**Selecting from crystals that contain tantalum by maximum zone-centre phonon frequency without LO shift**

This section searches 10 crystals that contain tantalum for a maximum zone-centre phonon frequency without LO shift of 574.2 cm⁻¹, with a tolerance of 30.0 cm⁻¹. We compute the maximum zone-centre phonon frequency without LO shift of one candidate after another with SevenNet-l3i5 in SevenNet 0.13.0. For each candidate, the volume per atom is already known from previous calculations. The table collects these values.

```
candidate	volume per atom (Å³)
LiLaTa2O6 (P4/mmm)	13.15
TaNb (CsCl type)	18.32
Ta5AlSiC3 (R3m)	13.65
Ti2TaW (F-43m)	17.01
TaVO4 (I-4m2)	12.77
TaReB4 (P-6m2)	9.45
K2TaBiO6 (Amm2)	14.40
TaPb2BiO6 (I4/m)	15.40
Na2SrTa2Te7 (I4/mmm)	34.85
Mg2ScTaO6 (P4/mmm)	12.76
```

The choice of the next candidate follows a trend seen in earlier results for crystals that contain tantalum: a larger volume per atom mostly comes with a lower maximum zone-centre phonon frequency without LO shift.

1. A first calculation, for TaNb, returns 165.6 cm⁻¹.
2. This result is too low, so we turn to a crystal with a smaller volume per atom: TaReB4, whose volume per atom is 9.45 Å³. It gives 915.5 cm⁻¹.
3. Drawing a straight line through the two latest results, we expect the target at a volume per atom of roughly 13.49 Å³. Ta5AlSiC3, with 13.65 Å³, lies nearest among the rest. It yields 587.8 cm⁻¹.

This crystal matches the target 574.2 cm⁻¹ and ends the search after three runs.